**A crystal of specified mean nearest-neighbour distance from crystals of space group I4/mmm**

Among 13 crystals of space group I4/mmm, one with a mean nearest-neighbour distance of 3.03 Å, within 0.04 Å, is sought. Candidates are calculated one at a time with MACE-MPA-0 in MACE.

The mean atomic mass of each candidate is already known:

<table>
<tr><th>candidate</th><th>mean atomic mass (u)</th></tr>
<tr><td>Cr4Fe3RuN2</td><td>50.5</td></tr>
<tr><td>Sn4PbSe5</td><td>107.7</td></tr>
<tr><td>Hf2Ag</td><td>155.0</td></tr>
<tr><td>ScGa4Mo2</td><td>73.7</td></tr>
<tr><td>SrLi2Nb2S7</td><td>42.6</td></tr>
<tr><td>YSc2InN4</td><td>43.7</td></tr>
<tr><td>Sr2WO4</td><td>60.4</td></tr>
<tr><td>Fe12PdPt3</td><td>85.1</td></tr>
<tr><td>GaPb2</td><td>161.4</td></tr>
<tr><td>Lu2MgO4</td><td>62.6</td></tr>
<tr><td>TiVGe</td><td>57.1</td></tr>
<tr><td>Ba2SrHf4SnO12</td><td>69.3</td></tr>
<tr><td>Au2Pd</td><td>166.8</td></tr>
</table>

Earlier results for crystals of space group I4/mmm show that a higher mean atomic mass mostly goes with a larger mean nearest-neighbour distance. This guides the choice among the candidates. First candidate: Ba2SrHf4SnO12, giving 2.25 Å. Since the value is too low, the search moves to a higher mean atomic mass: GaPb2 (161.4 u), giving 3.22 Å. A linear estimate from the last two results places the target near a mean atomic mass of 143.4 u. The closest remaining candidate is Hf2Ag, at 155.0 u, giving 3.01 Å. The result is within the tolerance, and this crystal is the one sought.